Picking a candidate from crystals of space group R3m that contain tin by density

Among 11 crystals of space group R3m that contain tin, we want one whose density is 4.2 g/cm³, within 0.2 g/cm³. The density is calculated for each candidate in turn, with PBEsol in VASP 6.6.1.

The table gives the mean atomic mass of each candidate, which is known in advance.

| candidate | mean atomic mass (u) |
|---|---|
| AgPdPt4Sn2 | 154 |
| GeSnSeC | 71 |
| Ge4SnTe2S3 | 76 |
| Si5Ge4Sn | 55 |
| Si5Sn3Pb6 | 124 |
| Cu2Ag3PdSn2 | 99 |
| Zn5AlAgSn | 73 |
| Si7Sn | 39 |
| GeSnPCl | 64 |
| Si9Sn7 | 68 |
| SrSnNCl | 64 |

Earlier work on crystals of space group R3m that contain tin gives a useful rule of thumb: higher mean atomic mass, mostly higher density. That is what steers the next pick.

We start with GeSnSeC. Its density is 5.5 g/cm³. Above target, so on to Si5Ge4Sn, where the mean atomic mass is lower (55 u). It gives 4.1 g/cm³. The search is done, since this crystal is the match. Total: two runs.